Our target is a transverse strain of 0.305 % for La2LuScO6 (Pm), within 0.030 %. We vary the strain along [001] under uniaxial stress and calculate each setting with PBE in VASP 6.6.1. At present the workflow accepts just the settings -1, -0.5, +0.5 and +1 %.

Our first run uses +1 % and returns −0.312 %. The current value is too low, and a crystal that is stretched in one direction usually shrinks across it. The next run therefore uses +0.5 % and returns −0.159 %. Drawing a straight line through the last two results, we expect the target at about −1.02 %. The closest setting we can use is −1 %, which gives 0.320 %. This is within the tolerance, so the search ends.